Which share of Zn replaced by Mg brings the mean nearest-neighbour distance of Zn3CdSeS3 (R3m) to 2.475 Å, within 0.005 Å? Calculations with r2SCAN+rVV10 in VASP can answer this. No settings other than 0, 33.3, 66.7 and 100 % can be used for the runs.

At 66.7 %, the calculation gives 2.411 Å. That is too low, and a single run does not show which way to go, so the next run was at 0 %. It gave 2.377 Å. This took the value further from the target. A run on the other side, at 100 %, gave 2.473 Å. This meets the target within the tolerance. The search is complete after three runs.